## Tuning the band gap of LiO (P6_3/mmc) by biaxial strain in the (11-20) plane

To find the biaxial strain in the (11-20) plane that gives LiO (P6_3/mmc) a band gap of 2.05 eV (within 0.01 eV), we ran a series of LDA calculations in Quantum ESPRESSO. Keep in mind that the geometries come from an earlier relaxation with r2SCAN. Only the settings -1, 0, +1 and +2 % can be used here, so any value in between has to be judged from these runs.

Starting at 0 %, we obtain 2.11 eV.

The value is above the target. With only one point we cannot tell the direction, so we try +2 %, which gives 1.99 eV.

From a linear estimate through the last two points, the target should be reached at roughly +1.0 %. Running at the nearest setting, +1 %, gives 2.05 eV.

This is acceptably close to the target of 2.05 eV, so the search is complete.